The aim is to establish the strain along [100] under uniaxial stress for which the volume per atom of Y2ScAlGaN5 (Cm) lies within 0.01 Å³ of 11.64 Å³. To this end, runs at several settings were made with PET-OMAD-S in UPET. It should be understood that results can be obtained solely at -1.5, -0.75, 0, +0.75 and +1.5 %.

The first run, at 0 %, gives 11.70 Å³.
The next run uses -1.5 % and gives 11.62 Å³. This setting was chosen because the value so far was too high, and stretching a crystal usually gives it more volume.
The target is bracketed by the runs at -1.5 % and 0 %. A run at the intermediate setting -0.75 % yields 11.65 Å³.
This result agrees with the target of 11.64 Å³ within the tolerance, and the search ends after three runs.